## Screening sheets that contain sulfur for a target effective hole mass

This memo reports a search among 8 sheets that contain sulfur for one with an effective hole mass of 2.07 mₑ, to within 0.07 mₑ. Candidates are calculated one after another with rVV10 using VASP 6.6.1. For each candidate, the minimum direct gap is already known from earlier calculations:

<table>
<tr><th>candidate</th><th>form</th><th>minimum direct gap (eV)</th></tr>
<tr><td>Sn4SeS7</td><td>single layer</td><td>1.2</td></tr>
<tr><td>Ge2SeS</td><td>3 layers</td><td>1.1</td></tr>
<tr><td>SnS2</td><td>single layer</td><td>1.7</td></tr>
<tr><td>HfS2</td><td>3 layers</td><td>1.9</td></tr>
<tr><td>InS</td><td>4 layers</td><td>0.7</td></tr>
<tr><td>Hf4SeS7</td><td>single layer</td><td>1.1</td></tr>
<tr><td>MoTeS</td><td>3 layers</td><td>0.6</td></tr>
<tr><td>Th2SeS5</td><td>2 layers</td><td>1.8</td></tr>
</table>

Guided by earlier results for sheets that contain sulfur, where a larger minimum direct gap mostly came with a smaller effective hole mass, the search picks candidates accordingly. Starting with Sn4SeS7 gives an effective hole mass of 0.52 mₑ. Next, MoTeS, picked for its smaller minimum direct gap of 0.6 eV because the last value was too low. It returns 2.07 mₑ. Target of 2.07 mₑ met. This crystal is the one the search was after.